# Screening crystals of space group P4/mmm for a chosen value of transverse speed of sound

The task is to find which of 13 crystals of space group P4/mmm has a transverse speed of sound of 2.547 km/s, within 0.090 km/s. The transverse speed of sound is calculated for one candidate at a time, with MACE-MPA-0 in MACE 0.3.16.

Earlier calculations provide the mean nearest-neighbour distance for each of the candidates, which we collect in the table below.

| candidate | mean nearest-neighbour distance (Å) |
|---|---|
| Ti2TaNbC4 | 2.19 |
| Al4CoRh | 2.47 |
| TiSnPb2O6 | 2.15 |
| KLaZr2O6 | 2.25 |
| NbGaCo2 | 2.54 |
| Ti5Ru3 | 2.65 |
| Sr2TiBiO6 | 2.17 |
| FeAuPd6 | 2.74 |
| Nb2PtRu | 2.80 |
| Al2CuAg | 2.66 |
| KVO2 | 2.27 |
| PtRuW6 | 2.78 |
| TaWC2 | 2.21 |

To decide which candidate to try, we rely on earlier results for crystals of space group P4/mmm, in which those with a larger mean nearest-neighbour distance mostly have a lower transverse speed of sound. Beginning with Al2CuAg, we find a transverse speed of sound of 1.933 km/s. As this falls short, the next choice is Al4CoRh, whose mean nearest-neighbour distance of 2.47 Å is smaller, and its result is 3.780 km/s. The linear estimate from the last two results is a mean nearest-neighbour distance of roughly 2.60 Å. Among those left, Ti5Ru3, at 2.65 Å, is nearest, and its calculation gives 3.325 km/s. After three runs, the search stops without finding the crystal it was meant to find. The rule behind the search and the values obtained so far place the wanted mean nearest-neighbour distance between 2.65 Å and 2.66 Å, but no remaining candidate has a mean nearest-neighbour distance in that range. Of the crystals computed, Al2CuAg came closest, with 1.933 km/s.